Which of the crystals of space group I-4 reaches a wanted band gap

Which of 10 crystals of space group I-4 has a band gap of 3.6 eV, within 0.2 eV? I calculate the band gap with LDA in CP2K, one candidate at a time. The geometries used here had been relaxed with PBEsol in advance. Each candidate's mean atomic mass is known beforehand and appears below.

```
candidate,mean atomic mass (u)
Al4AsP3O16,22.16
AlAsO4,27.65
Ga2CdSe4,81.11
In2CdSe4,93.99
Cu2ZnSnSe4,78.38
Al2AsPO8,23.99
Sc2CdSe4,74.03
MnGaCu2Se4,70.95
Al5As4P,46.56
MgSi2GeN4,26.14
```

I chose candidates with this in mind: among crystals of space group I-4, earlier results show that the band gap is mostly smaller where the mean atomic mass is higher.

My first calculation is for Cu2ZnSnSe4 and gives 0.0 eV. The last result falls short, so I turn to MgSi2GeN4, whose mean atomic mass of 26.14 u is lower. This gives 0.0 eV. The result is too low. I move to a lower mean atomic mass and try Al4AsP3O16 (22.16 u), which gives 4.9 eV. Since the value is above the target, I choose Al2AsPO8, whose mean atomic mass is higher at 23.99 u. Its result is 4.6 eV. The search ends here with no match. Judging by what I have computed and by the rule I followed, the mean atomic mass should lie between 23.99 u and 26.14 u. Among the candidates I have not yet tried, none lies there. Of all the crystals I did compute, Al2AsPO8 came closest, with 4.6 eV.